Question: which share of Sb replaced by P gives AlGaSbAs (P3m1) a lattice parameter c of 6.887 Å, within 0.020 Å? It is answered by runs with r2SCAN in VASP. Results can be obtained for 0, 33.3, 66.7 and 100 %, and for no other settings.

Run one is made at 66.7 % and gives 6.591 Å.

One run cannot tell which way raises the value, so the next is at 0 %. It gives 6.881 Å.

That result is close enough to the target of 6.887 Å, and the search stops after two runs.